At which biaxial strain in the (0001) plane does the mean nearest-neighbour distance of MgZnO2 (P3m1) reach 2.0066 Å, within 0.0010 Å? This was determined with PBE calculations in SIESTA. Only the settings -1.5, 0, +1.5 and +3 % were accessible in the calculations.

A value of 1.9995 Å is obtained in the first run, at 0 %. Given that stretching a crystal usually moves its atoms apart, and that the value so far is too low, the next setting is +3 %. It gives 2.0108 Å.

The linear estimate based on the last two runs is about +1.9 %. Running at the nearest available setting, +1.5 %, yields 2.0072 Å. With this value inside the tolerance, the search is complete.